## Tuning the lattice parameter a of Al2AsP (R3m) by pressure

The question is at which pressure the lattice parameter a of Al2AsP (R3m) reaches 3.816 Å, within 0.006 Å. Calculations with GFN1-xTB in tblite 0.8.0 answer it. Runs are available only at 0, 2, 4 and 8 GPa.

Run one is at 0 GPa and gives 3.932 Å. So far the result is too high. Because pressure usually shortens the lattice parameters, the search moved to 2 GPa. That run gave 3.897 Å. The last two runs, joined by a straight line, point to about 6.6 GPa. The next run is at 8 GPa, the nearest setting. It gives 3.816 Å. The target of 3.816 Å is reached within the tolerance. The search ends here after three runs.

Below is a table of all runs from this description, listed in order of execution.

| pressure (GPa) | a (Å) |
|---|---|
| 0 | 3.932 |
| 2 | 3.897 |
| 8 | 3.816 |